### Setting the uniaxial stress of ThGeSe (I4/mmm) through the strain along [100] under uniaxial stress

For ThGeSe (I4/mmm), the aim is to find the strain along [100] under uniaxial stress at which the uniaxial stress becomes -2.954 GPa, within 0.300 GPa. This was done with PBEsol, using the unnamed code. I should say that runs are possible at -2.4, -1.2, +1.2 and +2.4 % and at nothing in between.

The first run, at +2.4 %, gave 2.952 GPa. The value so far is too high. Since more stretching needs more tensile stress, the next setting belongs on the side that corrects this, so I tried +1.2 %, which gives 1.488 GPa.

A linear estimate from the last two runs gives about -2.4 %. The next run was therefore at -2.4 %, the nearest available setting, with a result of -3.119 GPa. That meets the target within the tolerance, so there was no need to go further. In all, the search used three runs.

I have collected all of these runs in the table below, kept in the order in which they were made.

| strain (%) | uniaxial stress (GPa) |
|---|---|
| 2.4 | 2.952 |
| 1.2 | 1.488 |
| -2.4 | -3.119 |